At what thickness of a film with (11-20) faces does the ionisation energy of Zn2SeS (P3m1) reach 6.392 eV, within 0.010 eV? Calculations with r2SCAN in the unnamed code answer this. Only 3.9, 5.8, 7.8 and 9.7 Å are open to calculation.

Start at 7.8 Å. This gives 6.251 eV. The value is too low. One run cannot tell the direction. We try 5.8 Å next and get 6.294 eV. The last step went the right way, but not far enough. We go further, to 3.9 Å, and get 6.391 eV. This meets the target, 6.392 eV, within the tolerance. The search took three runs.